**A worked example: share of Sb replaced by P and the volume per atom of AlGa5Sb6 (Cm)**

Here we search for one setting. What share of Sb replaced by P brings the volume per atom of AlGa5Sb6 (Cm) to 28.385 Å³? We accept any result within 0.500 Å³. The runs use VASP with PBE. The answer must come from the settings we can actually run. Those are 0, 16.7, 50, 83.3 and 100 %, and only those.

The first run is at 50 %. It gives 25.030 Å³. We are too low, and one point says nothing about the slope. Next we run at 100 %, and get 20.851 Å³.

A linear estimate from the last two runs puts the target near 10 %. We take the closest setting we have, 16.7 %. The result is 28.379 Å³. This is close enough to the target of 28.385 Å³. We stop here.